The biaxial strain in the (001) plane is varied for InP (zinc blende). The aim is a maximum zone-centre phonon frequency without LO shift of 332.70 cm⁻¹, with a tolerance of 1.00 cm⁻¹. CP2K computes each run with LDA. The available settings are -4.5, -3, -1.5 and 0 %. No others can be used.

The search begins at 0 %. This gives 306.96 cm⁻¹. An extreme setting was tried first. The value there is too low. Only one direction is left open. Setting -3 % is run next. It yields 323.79 cm⁻¹.

A straight line through the last two runs reaches the target at about -4.6 %. The nearest available setting is -4.5 %. It gives 332.57 cm⁻¹. That lies within the tolerance. The search took three runs.